## Finding a target minimum optical phonon frequency among crystals of space group P-4m2

The question was which of 15 crystals of space group P-4m2 had a minimum optical phonon frequency of 20.83 cm⁻¹, within 4.00 cm⁻¹. It was answered by PET-OMAD-S calculations in UPET, one candidate after another.

The table below lists the volume per atom of the candidates, taken from earlier calculations.

```
candidate     volume per atom (Å³)
KTiCuN2                       15.5
Y3GaN4                        16.0
Zr2Al3Ga3                     16.7
ZnCd2HgSe4                    26.8
Ga3InP4                       21.4
BeHgS2                        19.0
GeSnPb2                       34.8
ZnCd3Te4                      32.6
LuMgAlC2                      14.8
Ca6As2Br3Cl3                  27.5
Al2Ga2SbAs3                   24.3
ScBN2                          9.6
Al3InP4                       21.6
In4AsP3                       26.1
Al2SbAs                       25.9
```

Among crystals of space group P-4m2, a larger volume per atom mostly went with a lower minimum optical phonon frequency in earlier results, and the search made use of this. Y3GaN4 was taken as the first candidate. Its minimum optical phonon frequency was 90.58 cm⁻¹. Being too high, this pointed to a crystal with a larger volume per atom. The choice was ZnCd2HgSe4, with 26.8 Å³, and it gave 21.60 cm⁻¹. The search ended here, since this crystal was the one being looked for.